We look for the biaxial strain in the (001) plane at which GaInSbAs (Pmm2) has a volume per atom of 29.0 Å³. A deviation of up to 0.1 Å³ is accepted. Each run is a PET-MAD-S 1.6 calculation with UPET 0.3.1. The list of possible settings is fixed: -2.4, -1.2, 0, +1.2 and +2.4 %. Runs at other settings are not possible.

Run 1 is at 0 % and gives 28.6 Å³.

So far the result is too low. From physics, stretching a crystal usually gives it more volume. The next setting is chosen on the side this points to. +1.2 % gives 29.0 Å³. This value is close enough to the target of 29.0 Å³. The search took two runs.